At what share of Pd replaced by Pt does the lattice parameter a of Pd4SiGe3 (I4mm) come to 4.970 Å, within 0.002 Å? To find out, we ran r2SCAN calculations in VASP at several settings. The calculations can only be carried out at 0, 25, 50, 75 and 100 %, so the answer has to come from among these settings.

Starting from 0 %, the result is 4.915 Å. Since the extreme setting we began with gave a value that was too low, the search could only proceed in one direction. Running 25 % next gave 4.930 Å. Drawing a straight line through the last two results puts the target near 92 %, so we run at 100 %, the closest setting available, and get 4.997 Å. A straight line through the last two runs reaches the target at about 70 %. The nearest available setting is 75 %, and it gives 4.975 Å. Because the runs at 25 % and 75 % lie on either side of the target, we run at 50 % next and obtain 4.970 Å. That is close enough to the target of 4.970 Å, and no further runs are needed.

Below, each run mentioned in the text appears once, in the same order as it was made.

| share replaced (%) | a (Å) |
|---|---|
| 0 | 4.915 |
| 25 | 4.930 |
| 100 | 4.997 |
| 75 | 4.975 |
| 50 | 4.970 |